### Biaxial strain in the (100) plane and the band gap of BiVO4 (I4_1/amd)

At which biaxial strain in the (100) plane does the band gap of BiVO4 (I4_1/amd) come to 2.752 eV, within a tolerance of 0.009 eV? This is established through calculations with r2SCAN using VASP. Calculations can be performed only at the following settings: -1.6, -0.8, 0, +0.8 and +1.6 %.

The first run, at 0 %, gives 2.845 eV.

This value is too high, and a single run does not indicate in which direction to proceed. A second run is therefore made at -0.8 %, giving 2.800 eV.

The last two runs, joined by a straight line, indicate the target at roughly -1.65 %. The closest setting that can be used is -1.6 %, where the result is 2.751 eV.

The result is therefore close enough to the target of 2.752 eV, and the search ends after three runs.

For reference, the runs are tabulated below in the order of their execution.

| strain (%) | band gap (eV) |
|---|---|
| 0 | 2.845 |
| -0.8 | 2.800 |
| -1.6 | 2.751 |